# Searching among crystals that contain gallium for a target formation energy

Among 15 crystals that contain gallium, we look for a formation energy of -0.6791 eV/atom, allowing a tolerance of 0.0300 eV/atom. The formation energy is computed with PBE+D4 in CP2K, one candidate at a time.

As a guide, the known values of the mean atomic mass are listed below for each candidate.

\begin{tabular}{lr}
\hline
candidate & mean atomic mass (u) \\
\hline
Al3GaSb2As2 (Amm2) & 68 \\
Al3Ga3AsN5 (Cm) & 36 \\
AlGaInAs3 (P3m1) & 73 \\
AlGaTeSe (P3m1) & 76 \\
AlGa2Sb3 (P3m1) & 89 \\
GaIn6As5P2 (R3m) & 85 \\
Ga2SiO5 (Pnma) & 31 \\
Ga5In2Sb5P2 (Cm) & 89 \\
AlGa2As2P (I-4m2) & 58 \\
LiGaSeS (P3m1) & 47 \\
Ga3SbAsP (Cm) & 73 \\
Ga6Sb3AsP2 (Pmm2) & 77 \\
AlGa2Sb2P (I-4m2) & 73 \\
Ga4As2PN (I-4) & 59 \\
Al3Ga2InAs6 (Cm) & 65 \\
\hline
\end{tabular}

The choice of the next candidate follows a tendency seen in earlier results for crystals that contain gallium, where a higher mean atomic mass mostly goes with a higher formation energy. We start with Ga4As2PN, which gives -0.3205 eV/atom. Since the result is too high, the next candidate should have a lower mean atomic mass. We choose LiGaSeS, with 47 u, and obtain -0.6848 eV/atom. This crystal matches the target of -0.6791 eV/atom within the tolerance and is the one that was looked for.